Calculations with PBE in VASP 6.6.1 are used to determine the share of Sb replaced by As at which AlGa5Sb6 (C222) has a mean nearest-neighbour distance of 2.524 Å, within 0.008 Å. Calculations are available only at 0, 33.3, 66.7, 83.3 and 100 %, so the question can be answered only for these settings.

For the first run, at 33.3 %, the value obtained is 2.569 Å. A second run at 66.7 % serves to find the direction, as the first value is too high. This run yields 2.525 Å. This lies within the tolerance, and the search ends.